We look for a crystal with a change in volume per atom of 2.78 %, give or take 0.09 %, among 11 indium-doped crystals. The change in volume per atom is computed for one candidate after another, with PBE in Quantum ESPRESSO. For each candidate, the distance to the site's neighbours from earlier calculations is as follows.

\begin{tabular}{lrrr}
\hline
candidate & crystal structure & defect & mean distance to neighbours (Å) \\
\hline
SnS2 & Fd-3m & In-doped, cell of 24 atoms & 2.6537 \\
GaAl3N4 & Pmc2\_1 & In-doped, cell of 32 atoms & 2.1147 \\
ZnCdHgS3 & P3m1 & In-doped, +2\% biaxial strain in the (0001) plane, cell of 24 atoms & 2.5942 \\
MgAl3B8 & P6/mmm & In-doped, cell of 48 atoms & 2.5639 \\
Ge2SiN4 & Cc & In-doped, cell of 28 atoms & 2.0945 \\
Sc2GaN3 & P-3m1 & In-doped, cell of 24 atoms & 2.2947 \\
Al2CdTe4 & I-4 & In-doped, cell of 35 atoms & 2.9826 \\
CoNiSi4 & R-3m & In-doped, cell of 24 atoms & 2.6387 \\
Hf2Al3Cu & R-3m & In-doped, cell of 24 atoms & 2.6984 \\
SiGe3O8 & Cmmm & In-doped, cell of 48 atoms & 2.0856 \\
Al4GaP5 & R3m & In-doped, cell of 30 atoms & 2.5360 \\
\hline
\end{tabular}

For indium-doped crystals, earlier calculations suggest that the distance to the site's neighbours and the change in volume per atom tend to move in opposite directions: a larger distance to the site's neighbours mostly means a smaller change in volume per atom. That guides which candidate to try. We start with In-doped MgAl3B8, which gives a change in volume per atom of 1.41 %. That is too low, so a crystal with a smaller distance to the site's neighbours is next: In-doped GaAl3N4, whose distance to the site's neighbours is 2.1147 Å. It gives 2.79 %. That matches the target of 2.78 %, and the search ends after two runs.